The target is a volume per atom of 13.62 Å³ for BiF3 (Pnma), with a tolerance of 0.02 Å³. The setting varied is the biaxial strain in the (001) plane. Each run uses PBEsol in VASP 6.6.1. Calculations could be carried out at -1, 0, +1 and +2 % and at no other settings.

The starting point is 0 %. It gives 13.30 Å³.

The value obtained so far is too low. Since stretching a crystal usually gives it more volume, the search moves to +1 %. This run gives 13.44 Å³.

Fitting a straight line to the last two runs points to about +2.3 %. We take +2 % as the nearest option. The result is 13.62 Å³.

The result is within the tolerance. No further runs are needed.